There are 12 crystals that contain sodium to choose from. We want one whose bulk modulus is 163.53 GPa, to within 6.00 GPa. The bulk modulus is calculated for each candidate in turn, with SevenNet at the SevenNet-l3i5 level.

We already have formation energies for all candidates from earlier calculations. They are listed below.

```
candidate           formation energy (eV/atom)
NaNb2CuO6 (R3)                         -2.0899
NaHf2BiO6 (Fm-3m)                      -2.5253
Na2ZnGeO4 (C2/m)                       -1.6152
Na3TaSb2O9 (P-3m1)                     -1.8913
NaNb2BiO6 (Fm-3m)                      -2.0041
NaMn2InS4 (I-42m)                      -0.7181
NaYGe2O6 (P4/mmm)                      -2.0675
NaLi2Sb (Heusler)                      -0.5763
Na4SiGeS6 (Cm)                         -0.9269
KNa2AsO4 (I-42m)                       -1.7257
NaAu2N (P4/mmm)                         0.3068
NaTaAs2 (R-3m)                         -0.4515
```

For crystals that contain sodium, earlier results link formation energy and bulk modulus. As the formation energy rises, the bulk modulus usually falls. The choice follows that link. We start with KNa2AsO4. The result is 40.29 GPa. Below target. The next choice is NaHf2BiO6, with a lower formation energy of -2.5253 eV/atom. Its result is 169.08 GPa. This crystal meets the target of 163.53 GPa within the tolerance. We stop here, after two runs.